Selecting among films with (010) faces by ionisation energy

Among 15 films with (010) faces, the one with an ionisation energy of 5.36 eV, within 0.10 eV, was sought by calculating one candidate after another with PBEsol+D3 in GPAW. The calculations start from structures that had already been relaxed with PBEsol.

The following table gathers the band gap of the candidates, taken from earlier calculations.

```
candidate	crystal structure	film	band gap (eV)
MgCd3Se2S2(010)	Cm	4.2 Å	2.445
Al2BAs2P(010)	–	11 Å, P at the surface	0.579
Ga5As3P2(010)	Cm	7.9 Å	0.997
Si2GeSnC2(010)	Cm	6.9 Å	0.236
AlGaAsP(010)	Pmc2_1	6.8 Å	1.147
In3SbAsP(010)	Cm	8.7 Å	0.975
SnSiO4(010)	P2_1/c	6.8 Å	1.890
Al2BAs3(010)	–	11 Å, As at the surface	0.520
ZnGeN2(010)	Pna2_1	9.6 Å	1.669
Na2ZnGeO4(010)	C222_1	7.7 Å	2.400
Ge2SiN4(010)	P2_1/m	7.6 Å	1.025
AlGaInAs3(010)	Imm2	8.2 Å	0.936
AlGa2In3As3P3(010)	Cm	18.3 Å	0.787
SiGeO4(010)	Cmmm	12.3 Å	2.349
MgGeAs2(010)	Pna2_1	4.2 Å	1.296
```

For films with (010) faces, previous results indicate that the ionisation energy is mostly higher when the band gap is larger, and the search made use of this. The first calculation, for Ga5As3P2(010), gives an ionisation energy of 5.14 eV. To raise the value, the search moves to a larger band gap and takes AlGaAsP(010) (1.147 eV), which gives 5.18 eV. Drawing a straight line through the last two points gives a band gap of roughly 1.822 eV for the target, and the nearest remaining candidate, SnSiO4(010) (1.890 eV), yields 7.72 eV. A linear estimate from the two latest results places the target near a band gap of 1.200 eV, so MgGeAs2(010), whose band gap of 1.296 eV is the closest among those remaining, is next. It gives 5.42 eV. The value is close enough to 5.36 eV to identify this crystal as the one sought, after four runs.